**A survey of films with (110) faces that contain antimony in search of a wanted surface energy**

The task is to pick, from 10 films with (110) faces that contain antimony, a crystal with a surface energy of 0.464 J/m² within 0.030 J/m². We calculate the surface energy with PET-MAD-S 1.6 in UPET 0.3.1, one candidate at a time. Earlier calculations give the mean nearest-neighbour distance for every candidate, as listed in the following table.

```
candidate        crystal structure    film  mean nearest-neighbour distance (Å)
GaSb(110)              zinc blende   8.6 Å                                 2.64
InSb(110)              zinc blende  11.6 Å                                 2.82
Ba2AgSb(110)               Heusler   8.9 Å                                 3.55
InAu3Sb2(110)               I4/mmm   8.4 Å                                 2.77
Na2Mg2SbAs(110)               Pmma   4.5 Å                                 2.69
AlSb(110)              zinc blende  17.6 Å                                 2.66
BSb(110)               zinc blende   5.6 Å                                 2.22
CoSbO4(110)                   Imma   4.2 Å                                 1.88
ZnSnSb2(110)                 I-42d   4.4 Å                                 2.67
YPtSb(110)            half-Heusler  13.8 Å                                 2.78
```

Earlier results help here. Among films with (110) faces that contain antimony, those whose mean nearest-neighbour distance is larger mostly have a surface energy that is lower, and this guides the choice. The first candidate is AlSb(110), and its surface energy comes out as 0.655 J/m². Being above the target, this points to a larger mean nearest-neighbour distance, so we try InSb(110) at 2.82 Å. It yields 0.473 J/m². This is the crystal we wanted, and the search ended after two runs.